The question is which of 13 crystals of two elements has an effective hole mass of 2.713 mₑ, within 0.080 mₑ. We calculate the effective hole mass one candidate at a time with rVV10 in the unnamed plane-wave code.

Here is the band gap of each candidate, taken from earlier calculations:

| candidate | band gap (eV) |
|---|---|
| SiGe (P3m1) | 0.5 |
| CS2 (Pa-3) | 2.9 |
| GeS2 (Ibam) | 1.4 |
| Tl2O (R-3m) | 0.4 |
| PbO (P6_3mc) | 1.5 |
| Ga2S5 (C2/m) | 1.2 |
| MoSe2 (P6_3/mmc) | 0.8 |
| MoSe2 (R3m) | 0.8 |
| CO2 (Cmce) | 6.2 |
| WO2 (P6_3/mmc) | 1.0 |
| TlF (rock salt) | 1.9 |
| PtS2 (CdI2 type) | 0.3 |
| CsF (rock salt) | 5.1 |

The choice is guided by earlier results for crystals of two elements, where a larger band gap usually came with a larger effective hole mass.

Our first run is on GeS2, which gives 1.654 mₑ. Too low. Next is CS2, whose band gap is larger at 2.9 eV, and it gives 1.515 mₑ. Against the rule of thumb, CS2 ends up further from the target. Band gap is only part of the picture, so the search goes on. We fell short, so the next pick has a larger band gap. That is CsF, with 5.1 eV, giving 1.847 mₑ. The result is below target, so a larger band gap is called for. CO2 has 6.2 eV and comes out at 2.768 mₑ. This crystal fits the requirement, which wraps up the search after four runs.